You vary the biaxial strain in the (001) plane for FeNiRu2 (C2/m) until its volume per atom comes to 12.660 Å³ within 0.040 Å³. The calculations run in MACE with MACE-MPA-0. Only the settings -2.4, -1.2, 0, +1.2 and +2.4 % are available for runs.

A first calculation at 0 % gives 12.813 Å³. The current value is too high. From physics we know that stretching a crystal usually gives it more volume, so -1.2 % is the sensible next choice. It yields 12.637 Å³. The value is within the tolerance, and the search ends after two runs. The interpolated setting for exactly 12.660 Å³ is about -1.04 %.